Finding the biaxial strain in the (0001) plane that gives Zn7Se3S4 (R3m) the wanted volume per atom

Task: find the biaxial strain in the (0001) plane at which the volume per atom of Zn7Se3S4 (R3m) reaches 20.956 Å³, within 0.030 Å³. We answer this with Stillinger-Weber calculations in LAMMPS 22 Jul 2025. Pick the setting from this list: -0.8, 0, +0.8 and +1.6 %. Other values cannot be run.

The search starts at 0 %, with a result of 21.132 Å³. The value so far is too high. Since stretching a crystal usually gives it more volume, we move to −0.8 %. It gives 20.947 Å³.

This lies within the tolerance. The search took two runs. An interpolation between the runs puts exactly 20.956 Å³ at about −0.761 %.